To identify which of 11 zinc-doped crystals has a substitution energy of 1.0 eV within 0.1 eV, we calculate the candidates one at a time with LDA in VASP 6.6.1.

The following table gives the change in volume per atom of each candidate as obtained in earlier calculations.

```
candidate   crystal structure                      defect  change in volume (%)
NiPtSi2                Pmn2_1  Zn-doped, cell of 32 atoms                 1.584
AlInAsP                   R3m  Zn-doped, cell of 28 atoms                −2.109
Al3Ga3Sb5P               P3m1  Zn-doped, cell of 36 atoms                −0.589
GaIn2AsP2                P3m1  Zn-doped, cell of 24 atoms                −0.308
ScIn3O6                    R3  Zn-doped, cell of 40 atoms                −1.064
TiMoSi2                  Pmm2  Zn-doped, cell of 32 atoms                −0.039
AuPd                     R-3m  Zn-doped, cell of 32 atoms                −0.774
SiO2                 P4_2/mnm  Zn-doped, cell of 24 atoms                 3.725
Al2GaP3                  P3m1  Zn-doped, cell of 24 atoms                −0.326
LaNiBN                 P4/nmm  Zn-doped, cell of 32 atoms                 1.142
Ti4AlInC2               P-6m2  Zn-doped, cell of 32 atoms                −0.105
```

The choice follows a trend from earlier results for zinc-doped crystals: those with a larger change in volume per atom mostly show a higher substitution energy.

For Zn-doped NiPtSi2, the first candidate, we obtain a substitution energy of 2.0 eV.

Being above the target, this points to a crystal with a smaller change in volume per atom, and Zn-doped LaNiBN, at 1.142 %, yields 1.2 eV.

Since the result is too high, the next candidate has a smaller change in volume per atom. For Zn-doped TiMoSi2 (−0.039 %), we obtain 1.0 eV.

This crystal meets the requirement, and no further candidates need checking.